Here we search for the share of Si replaced by Ge that gives Si4PbC5 (R3m) a maximum zone-centre vibration frequency of 755 cm⁻¹, with a tolerance of 7 cm⁻¹, by running PET-OMat-S calculations in UPET 0.3.1. Runs are available at 0, 25, 50 and 100 % and at no other settings.

The first run, at 0 %, gives 903 cm⁻¹.

The value from the first run, made at the end of the range, is too high. The remaining settings all lie on one side, so 50 % comes next. It yields 837 cm⁻¹.

That was a step the right way but too small. Going on to 100 % gives 758 cm⁻¹.

This lies within the tolerance, so we are done.

It helps to collect all the runs in one place, so the table below gives them in the order they were made.

```
share replaced (%),max. vibration at Γ (cm⁻¹)
0,903
50,837
100,758
```